The question is which strain along [001] under uniaxial stress brings the mean nearest-neighbour distance of Ti5AlI2 (I4/mmm) to 2.785 Å within 0.001 Å. It is answered by runs with LDA in SIESTA. Results can be obtained at -3, -2, -1 and 0 % only.

A first calculation at 0 % yields 2.777 Å. The first run used an end setting. Its result is too low. So the remaining candidates all lie on one side. The run at −1 % comes next. It yields 2.779 Å.

The direction was right, but the step was too small. The next run is at −2 % and gives 2.782 Å. A straight line through the last two runs reaches the target near −3.0 %. The nearest available setting is −3 %, which gives 2.785 Å. This is within the tolerance of the target. The search ends with four runs in total.